Target volume per atom of Ag3Au3Sb2 (R3m): scan over pressure

The question was at which pressure the volume per atom of Ag3Au3Sb2 (R3m) would come to 17.57 Å³, with a tolerance of 0.10 Å³. Calculations with PET-OMat-S in UPET 0.3.1 were used to answer it. Calculations were possible only at 0, 4, 8 and 16 GPa, so the search was restricted to these settings.

Starting at 0 GPa, the calculation returned 20.09 Å³. The value at that point was too high. Since pressure lowers the volume per atom, the next run used 4 GPa, which gave 19.23 Å³. A linear estimate from the last two runs put the target at about 11.7 GPa, so we ran at 8 GPa, the closest setting available. It gave 18.57 Å³. From the last two runs, a linear estimate placed the target near 14.1 GPa. We used the closest available setting, 16 GPa, and obtained 17.59 Å³. The value fell within the tolerance around the target of 17.57 Å³, which ended the search.

For reference, the runs described above are given below in the order in which they were performed.

```
pressure (GPa)	volume per atom (Å³)
0	20.09
4	19.23
8	18.57
16	17.59
```